Searching among crystals that contain phosphorus for a target maximum zone-centre phonon frequency without LO shift

Which of 10 crystals that contain phosphorus has a maximum zone-centre phonon frequency without LO shift of 279 cm⁻¹, within 6 cm⁻¹? To find out, the maximum zone-centre phonon frequency without LO shift was calculated for one candidate after another with PET-OMat-S in UPET.

The table below gives the mean atomic mass of every candidate, which was known beforehand.

```
candidate          mean atomic mass (u)
Al5SbAs3P (R3m)                      51
AlB4PN4 (R3m)                        16
AlGaBiP (Pmm2)                       84
Ga2In3P5 (R3m)                       64
LiAlSn2P4 (I-4)                      49
AlIn2As2P (Cm)                       73
Li2MnCoP2 (P-4m2)                    32
Ga2SbAs2P (Imm2)                     74
In4As3P (P-43m)                      89
Al4In3As4P3 (R3m)                    60
```

The choice of candidates was guided by earlier results for crystals that contain phosphorus, in which a higher mean atomic mass is mostly accompanied by a lower maximum zone-centre phonon frequency without LO shift.

The first candidate is Ga2In3P5, and its maximum zone-centre phonon frequency without LO shift comes out as 353 cm⁻¹. The value is above the target, so the next candidate has a higher mean atomic mass. This is AlIn2As2P (73 u), which gives 396 cm⁻¹. For AlIn2As2P the value went the wrong way, which shows that the mean atomic mass does not decide everything. The search carries on from here. Since the result is too high, I moved to AlGaBiP, whose mean atomic mass is higher at 84 u, and this gives 369 cm⁻¹. Since the result is too high, I moved to In4As3P, whose mean atomic mass is higher at 89 u, and this gives 278 cm⁻¹. This lies close enough to the target of 279 cm⁻¹, so the search ended with this crystal after four runs.